Searching crystals that contain aluminium for a target maximum zone-centre phonon frequency without LO shift

Which of 10 crystals that contain aluminium reaches a maximum zone-centre phonon frequency without LO shift of 707.0 cm⁻¹, to within 8.0 cm⁻¹? Candidates are calculated in turn with PET-MAD-S 1.6 in UPET.

Values of the mean nearest-neighbour distance, known from earlier calculations, are given for each candidate in the table below.

| candidate | mean nearest-neighbour distance (Å) |
|---|---|
| Al12CuAgIr2 (P3m1) | 2.536 |
| Al2Ga2SbAs3 (Amm2) | 2.486 |
| Al2InAsP2 (Imm2) | 2.428 |
| AlBSb2 (R3m) | 2.392 |
| Al3In2P4N (R3m) | 2.283 |
| HfTaAl4 (F-43m) | 2.723 |
| Al2SbP (P3m1) | 2.461 |
| RbLaAl2Ge2 (Pmm2) | 2.786 |
| AlMo6Sn (Pm-3) | 2.527 |
| Al2SbP (R3m) | 2.458 |

The choice is guided by earlier results for crystals that contain aluminium: in these, a larger mean nearest-neighbour distance mostly comes with a lower maximum zone-centre phonon frequency without LO shift.

Calculation starts with Al12CuAgIr2, whose maximum zone-centre phonon frequency without LO shift comes out at 412.7 cm⁻¹. Since the result falls short of the target, the next choice is Al3In2P4N, whose mean nearest-neighbour distance of 2.283 Å is smaller. It yields 707.4 cm⁻¹. With this result the crystal sought is found, and no further candidates are examined.